To find out which strain along [001] under uniaxial stress gives BP (zinc blende) a minimum direct gap of 3.271 eV, within 0.008 eV, we carry out a series of PBEsol calculations in Elk 10.4.9. Calculations are available only at the following settings: 0, +0.8, +1.6 and +2.4 %.

Starting at 0 %, the result is 3.384 eV.

Starting at the limit of the range, the first run gave too high a value. The remaining settings all lie on one side of it. Of these, +1.6 % comes next. Its run gives 3.274 eV.

With that, the target is met within the tolerance, and the search ends.